Target: a mean nearest-neighbour distance of 2.0231 Å for HfO2 (P4_2/nmc), within 0.0030 Å. Variable: thickness of a film with (100) faces. Method: MACE-MPA-0 in MACE. The settings at which a run can be performed are 3.6, 7.2, 10.8 and 14.4 Å, and no intermediate values are available.

A first calculation at 3.6 Å gives 1.9869 Å. The first run used the outermost setting and gave a value that is too low. Only settings on one side remain, so the next run uses 7.2 Å. It gives 2.0244 Å. This is within the tolerance of the target, and the search stops after two runs.